Matching a target density within a set of crystals of three elements

Target: a density of 9.85 g/cm³, within 0.30 g/cm³, among 11 crystals of three elements. Each candidate is calculated in turn with r2SCAN in GPAW.

The candidates, with their known mean atomic mass:

| candidate | structure | mean atomic mass (u) |
|---|---|---|
| Nb3AlC2 | P6_3/mmc | 54.95 |
| LiZnH2 | P4/mmm | 18.58 |
| Li6BiSb | Pmmn | 46.55 |
| Zr6CN5 | P2/m | 52.45 |
| KNaTe | P4/nmm | 63.23 |
| Hf3TaC4 | Pm-3m | 95.56 |
| K3NaH4 | Pm-3m | 18.04 |
| YCu2Pb | Heusler | 105.80 |
| La2In8Ir | P4/mmm | 126.24 |
| MgGeO3 | R-3 | 28.99 |
| TaAgN2 | R-3m | 79.21 |

Earlier results for crystals of three elements show that those with a higher mean atomic mass mostly have a higher density. This was used to guide the choice. For MgGeO3, taken first, the density is 4.95 g/cm³. To bring the result up, TaAgN2 is calculated next, with a higher mean atomic mass of 79.21 u. It gives 9.79 g/cm³. The target of 9.85 g/cm³ is met by this crystal. The search is complete after two runs.